## Screening crystals of space group P-6m2 that contain phosphorus by bulk modulus

We want a crystal among 12 crystals of space group P-6m2 that contain phosphorus whose bulk modulus is 162.9 GPa to within 6.0 GPa. Each candidate is calculated separately with PBEsol in VASP 6.6.1.

The mean nearest-neighbour distance of every candidate is known from earlier calculations and listed below.

| candidate | mean nearest-neighbour distance (Å) |
|---|---|
| KPb2PCl2 | 2.99 |
| Y4AsPSe3 | 2.79 |
| Ni2AsP | 2.35 |
| Nb2AsP | 2.54 |
| Sr2NiCuP2 | 2.57 |
| Mg2PCl | 2.58 |
| WP2 | 2.25 |
| RbTiPBr2 | 2.65 |
| Ta4NbP5 | 2.52 |
| Ca2PBr | 2.85 |
| Mg2PBr | 2.65 |
| KHfPBr2 | 2.71 |

Earlier results for crystals of space group P-6m2 that contain phosphorus show that those with a larger mean nearest-neighbour distance mostly have a lower bulk modulus. This guides the choice.

Mg2PCl is calculated first and gives 50.6 GPa. The last result is below the target, so WP2 follows, whose mean nearest-neighbour distance of 2.25 Å is smaller. It yields 160.6 GPa. The result meets the target, so this crystal ends the search.